At what biaxial strain in the (11-20) plane does the volume per atom of Ni3Au3Sn2 (R-3m) reach 15.824 Å³, within 0.010 Å³? Calculations with PBEsol in SIESTA answer the question. The calculations could be run only at -1.5, -0.75, 0, +0.75 and +1.5 %.

At -0.75 %, the first calculation yields 15.744 Å³. The value stands too low at this point. Because stretching a crystal usually gives it more volume, the right move is clear. The search goes to 0 %. There it finds 15.822 Å³. That is within the tolerance, so the search ends here.